**Matching a set maximum zone-centre phonon frequency without LO shift for NbWSe4 (P-6m2) by varying the biaxial strain in the (0001) plane**

At which biaxial strain in the (0001) plane does the maximum zone-centre phonon frequency without LO shift of NbWSe4 (P-6m2) come to 332 cm⁻¹, within 1 cm⁻¹? Calculations with PBE+D3(BJ), run in the unnamed code, are used to find out. Calculations are available only at -3.6, -2.4, -1.2 and 0 %.

At -1.2 %, the first calculation gives 321 cm⁻¹. As the result is too low and the direction is not yet known, a further run is made at 0 %. This gives 315 cm⁻¹. The last two runs, joined by a straight line, reach the target at approximately -3.4 %. The next run is therefore at -3.6 %, which gives 332 cm⁻¹. This meets the target within the tolerance, so the search is complete after three runs.

For reference, the runs are summarised here in the sequence in which they were made.

```
strain (%)	max. phonon at Γ, no LO shift (cm⁻¹)
-1.2	321
0	315
-3.6	332
```